## Screening zinc vacancies for a wanted defect formation energy

Goal: find, among 12 zinc vacancies, a crystal whose defect formation energy is 1.7 eV give or take 0.2 eV. Method: SevenNet-0, code: SevenNet, one crystal per run.

Before starting, it helps to have the outward shift of the neighbours of each candidate at hand. These values come from earlier calculations:

```
candidate    crystal structure                                      defect  mean outward shift of neighbours (Å)
ZnAu                 CsCl type                Zn vacancy, cell of 31 atoms                                  -0.1
Zn5Cd2Se2S5                R3m  Zn vacancy (site 1 of 5), cell of 41 atoms                                   0.1
Zn3CdO4                   P3m1  Zn vacancy (site 1 of 3), cell of 31 atoms                                   0.3
Mg3ZnO4                   R-3m                Zn vacancy, cell of 31 atoms                                   0.1
Mg2Zn2CdO5                 R3m  Zn vacancy (site 1 of 2), cell of 29 atoms                                   0.3
Mg2Zn3S5                   R3m  Zn vacancy (site 2 of 3), cell of 29 atoms                                   0.1
Mg7Zn                    P-6m2                Zn vacancy, cell of 47 atoms                                   0.0
ZnCd2Te3                  P3m1  Zn vacancy (site 2 of 2), cell of 35 atoms                                  -0.1
MgZnSn2O6                   R3                Zn vacancy, cell of 39 atoms                                   0.1
Mg2ZnCdO4                 P3m1                Zn vacancy, cell of 31 atoms                                   0.3
Zn3CdSn2O8                  Pm  Zn vacancy (site 1 of 3), cell of 27 atoms                                   0.1
Zn3SeS2                   P3m1  Zn vacancy (site 2 of 6), cell of 35 atoms                                   0.0
```

A useful guide for zinc vacancies: in earlier results, a larger outward shift of the neighbours mostly came with a higher defect formation energy. We choose candidates with this in mind.

1. For the Zn vacancy in Mg2Zn3S5, the first candidate, the defect formation energy is 3.8 eV.
2. To bring the value down we choose a smaller outward shift of the neighbours: the Zn vacancy in ZnCd2Te3 has -0.1 Å and gives 1.6 eV.

With 1.6 eV, the Zn vacancy in ZnCd2Te3 meets the target of 1.7 eV, so we stop here after two runs.